Target: a mean nearest-neighbour distance of 1.547 Å, within 0.030 Å. Candidates: 15 crystals that contain scandium. Method: PET-OMat-S+D3(BJ) in UPET, one candidate per run. The table below gives the mean atomic mass for each candidate.

| candidate | mean atomic mass (u) |
|---|---|
| YScAlInN4 (Pmm2) | 41 |
| ScAl2Ga2N5 (P-1) | 31 |
| ScInTeSe2 (R3m) | 89 |
| Sc2AlIn2N5 (Cm) | 42 |
| Sc2BiSbTe2Se4 (Cm) | 99 |
| Sc3InN4 (Cmmm) | 38 |
| Sc3InN4 (P2/m) | 38 |
| ScAl2GaIn2N6 (Cm) | 40 |
| ScBi2SbTe3S3 (Cm) | 106 |
| ScHO2 (Cmc2_1) | 19 |
| YSc3Al2N6 (C2) | 30 |
| Y2Sc3N5 (I4/mmm) | 38 |
| ScZn2CuS4 (I-42m) | 46 |
| Sc4AlInN6 (Cmmm) | 34 |
| Sc3Al3InN7 (I4mm) | 31 |

In earlier results for crystals that contain scandium, mean atomic mass and mean nearest-neighbour distance mostly increase together. Candidates are chosen accordingly. The first candidate is Sc2BiSbTe2Se4. Its mean nearest-neighbour distance comes out as 2.795 Å. The result exceeds the target. The next candidate has a lower mean atomic mass: YSc3Al2N6 (30 u), which gives 2.098 Å. Too high. Moving to a lower mean atomic mass, the next run is ScHO2 (mean atomic mass 19 u), with a result of 1.543 Å. This meets the target of 1.547 Å, so the search ends with this crystal after three runs.